Screening crystals of space group I4_1/amd for a chosen transverse speed of sound

Our goal is to find, among 10 crystals of space group I4_1/amd, a crystal with a transverse speed of sound of 3.798 km/s, to within 0.050 km/s. The transverse speed of sound is calculated with PBE in VASP, one candidate at a time. The table below lists the volume per atom for each candidate, taken from earlier calculations.

| candidate | volume per atom (Å³) |
|---|---|
| ScAsO4 | 12.01 |
| YScN2 | 13.18 |
| YPO4 | 12.23 |
| HfSiO4 | 10.97 |
| LaAsO4 | 15.39 |
| ZrO2 | 14.59 |
| TiO2 | 11.70 |
| SnSiO4 | 11.01 |
| HfO2 | 14.14 |
| NaLuO2 | 12.90 |

Earlier results for crystals of space group I4_1/amd show that those with a larger volume per atom mostly have a lower transverse speed of sound, and we use this to guide the choice.

Starting with HfO2, the transverse speed of sound is 2.468 km/s. This is below the target. The next crystal is TiO2, whose volume per atom of 11.70 Å³ is smaller. It gives 3.826 km/s. That matches the target of 3.798 km/s, and we can stop after two runs.